# Identifying a crystal with the required formation energy from among crystals of space group P1

We require a crystal, from 12 crystals of space group P1, whose formation energy is -2.416 eV/atom (tolerance 0.080 eV/atom). Each candidate is calculated in turn with MACE 0.3.16 at the MACE-MPA-0 level. Earlier calculations give the following values of volume per atom for the candidates.

| candidate | volume per atom (Å³) |
|---|---|
| Sc2Al4GaInO12 | 11.4 |
| SiGeS3O | 22.4 |
| Mg3ZnSi4N8 | 10.8 |
| SiGeSO3 | 17.5 |
| NaLi7B4O10 | 9.9 |
| Mg3ZnHg2Se6 | 27.8 |
| KNa7B4O10 | 12.4 |
| Ga5SbAs2N2 | 19.1 |
| Al2Ga4As3P3 | 22.2 |
| Li2Al2SiGe3O12 | 10.8 |
| MgCd2HgS4 | 25.7 |
| SiGeC2O8 | 12.9 |

The selection draws on earlier results for crystals of space group P1, in which a larger volume per atom has mostly been accompanied by a higher formation energy. Starting with Mg3ZnSi4N8, the formation energy comes out at -1.143 eV/atom. The value exceeds the target. We therefore moved to NaLi7B4O10, whose volume per atom is smaller at 9.9 Å³, and obtained -2.366 eV/atom. This crystal fits the target, and the search stops here.